## Target mean nearest-neighbour distance for SiGe (zinc blende): scan of biaxial strain in the (110) plane

Which biaxial strain in the (110) plane gives SiGe (zinc blende) a mean nearest-neighbour distance of 2.4078 Å within 0.0010 Å? Runs with Tersoff in LAMMPS answer this. Calculations can be run at 0, +1.2, +2.4 and +3.6 % and at no other settings.

Run 1 at 0 %: 2.3996 Å.

The value so far is too low. Since stretching a crystal usually moves its atoms apart, the next setting is +2.4 %, which gives 2.4161 Å.

A straight line through the last two runs reaches the target at about +1.2 %. The nearest available setting, +1.2 %, gives 2.4077 Å.

The search is complete after three runs, as this result lies within tolerance.